### Band gap as a selection criterion for crystals that contain chlorine

From a set of 9 crystals that contain chlorine, a crystal with a band gap of 1.060 eV, allowing a deviation of 0.100 eV, is to be found. Each candidate is calculated individually in VASP 6.6.1 at the vdW-DF-cx level. These calculations were performed on structures that had already been relaxed at the PBE+D3(BJ) level.

The mean atomic mass of each candidate is already known and is listed in the following table.

| candidate | structure | mean atomic mass (u) |
|---|---|---|
| VWAs2Cl2 | P-6m2 | 76 |
| TaSbP2Cl2 | P-6m2 | 73 |
| HfTiCl8 | P2 | 51 |
| ZrCl4 | P2/c | 47 |
| TiCl4 | P2/c | 38 |
| HfTiN2Cl2 | P2_1/m | 54 |
| TaBi2SbCl2 | P-6m2 | 132 |
| ZrTiCl8 | P2 | 42 |
| TaSbAs2Cl2 | P-6m2 | 87 |

Candidates are selected using a trend found in earlier results for crystals that contain chlorine: those with a higher mean atomic mass mostly have a smaller band gap.

The first candidate is TaSbP2Cl2, for which a band gap of 0.000 eV is obtained. A lower mean atomic mass is sought in the next candidate because the last result lies below the target. This leads to HfTiCl8, with 51 u, which gives 2.347 eV. From the last two results, a linear estimate points to a mean atomic mass of roughly 63 u. Among those left, HfTiN2Cl2 is closest with 54 u. It returns 1.083 eV. This is within the tolerance around the target of 1.060 eV, so this crystal is the one sought. The search is ended after three runs.